Finding the share of N replaced by H at which Ti2NbVN4 (Pmmm) reaches a target lattice parameter b

At which share of N replaced by H does the lattice parameter b of Ti2NbVN4 (Pmmm) come to 4.211 Å, within 0.001 Å? This was determined from r2SCAN calculations in VASP. Only the settings 0, 6.25, 12.5 and 25 % are accessible in the present set of runs.

The first run, at 6.25 %, gives 4.242 Å. This is too high. Since one run does not show which direction to take, a second run was made at 25 %, giving 4.208 Å. The target lies between the results at 6.25 % and 25 %, so 12.5 % was tried next. It gives 4.211 Å. The result agrees with the target of 4.211 Å within the tolerance, so the search stopped here.

In the following table, the runs are collected in the order in which they were carried out.

```
share replaced (%)  b (Å)
6.25                4.242
25                  4.208
12.5                4.211
```